Which of 14 crystals of space group Cmcm has a bulk modulus of 110.46 GPa, within 4.00 GPa? This is answered by calculating the bulk modulus of one candidate at a time, with PET-OMat-S in UPET 0.3.1. Previous calculations provide the mean nearest-neighbour distance of each candidate. They are summarised in the table below.

| candidate | mean nearest-neighbour distance (Å) |
|---|---|
| CoHS2 | 1.94 |
| Fe3GeN | 2.01 |
| ThGa | 2.89 |
| Zr3BiN | 2.44 |
| Li2AgSb | 2.78 |
| ThAl | 2.92 |
| LaGa2Co | 2.62 |
| Li2NiAs2 | 2.53 |
| NaPdSi2 | 2.57 |
| Ge | 2.48 |
| Si | 2.35 |
| K2LiAs | 2.97 |
| K2PdAs2 | 2.85 |
| Li2Al | 2.70 |

Among crystals of space group Cmcm, earlier results suggest that the bulk modulus mostly falls as the mean nearest-neighbour distance rises. The search uses this to choose the next candidate.

ThAl is calculated first, with a result of 68.88 GPa.

To bring the result up, the search picks a crystal with a smaller mean nearest-neighbour distance: Li2NiAs2 (2.53 Å). It gives 49.09 GPa.

The result for Li2NiAs2 moved away from the target, against the rule of thumb. So the mean nearest-neighbour distance is not all that counts, and the search continues. To bring the result up, the search picks a crystal with a smaller mean nearest-neighbour distance: Fe3GeN (2.01 Å). It gives 131.50 GPa.

That is above the target. The next candidate therefore has a larger mean nearest-neighbour distance: Zr3BiN, at 2.44 Å, which gives 108.71 GPa.

It matches the target of 110.46 GPa, so the search ends here.